Here we search 14 point defects in crystals that contain selenium for a change in volume per atom of −2.28 %, allowing 0.10 %. The calculations use rev-vdW-DF2 in VASP 6.6.1 and treat one candidate at a time. From earlier calculations, the distance to the site's neighbours of each candidate is already known. The values are listed below.

```
candidate,crystal structure,defect,mean distance to neighbours (Å)
NbWTe2Se2,P3m1,16.7% V,2.6254
Al2TeSe,P3m1,"I-doped, cell of 32 atoms",2.8990
BiSe,P-3m1,"Sb-doped, cell of 36 atoms",2.9656
GeBiSbSe4,R3m,"Pb-doped, cell of 28 atoms",3.0070
HfReSe2S2,P-6m2,"P-doped, +2.4% biaxial strain in the (0001) plane, cell of 24 atoms",2.5297
Mo4Se5S3,P3m1,6.67% P,2.4348
PtSe2,CdI2 type,16.7% P,2.3975
PdSe2,Pa-3,25% Co,2.4068
TaSnSeS3,Pm,"Ga-doped, cell of 24 atoms",2.5814
WMoTe2Se2,P-6m2,25% P,2.4401
Sb4Te5Se,R3m,"S-doped, cell of 40 atoms",2.7389
GaIn3Se4,P3m1,"Pb-doped, cell of 32 atoms",2.8756
TaWSe4,P-6m2,"Mo-doped, cell of 24 atoms",2.5593
SnSe2,CdI2 type,"Ti-doped, cell of 27 atoms",2.6120
```

Among point defects in crystals that contain selenium, a larger distance to the site's neighbours has mostly gone together with a larger change in volume per atom in earlier results. This helps us decide which candidate to try next. We start the search with S-doped Sb4Te5Se and obtain −0.43 %. Since the value is too high, the next candidate should have a smaller distance to the site's neighbours. We take P-doped HfReSe2S2, with 2.5297 Å, which gives −1.56 %. That lies above the target, so we look for a smaller distance to the site's neighbours. The choice is WMoTe2Se2 with 25% P, whose distance to the site's neighbours is 2.4401 Å, and the result is −2.28 %. Since this falls within the tolerance, this crystal is the answer, found after three runs.